### A target mean nearest-neighbour distance for YSc4In3N8 (Pm): search over the share of In replaced by Al

The mean nearest-neighbour distance of YSc4In3N8 (Pm) is to be brought to 2.1350 Å, within 0.0060 Å. The required share of In replaced by Al is found by runs with SevenNet-l3i5, done in SevenNet. Runs are possible only at 0, 33.3, 66.7 and 100 %.

The first run is made at 66.7 %. It gives 2.1523 Å. This is too high. From one run, the direction is not known. So a second run is made at 0 %. It gives 2.2914 Å. The direction was wrong. A run on the other side, at 100 %, gives 2.1367 Å. This lies within the tolerance of the target. The search is finished after three runs.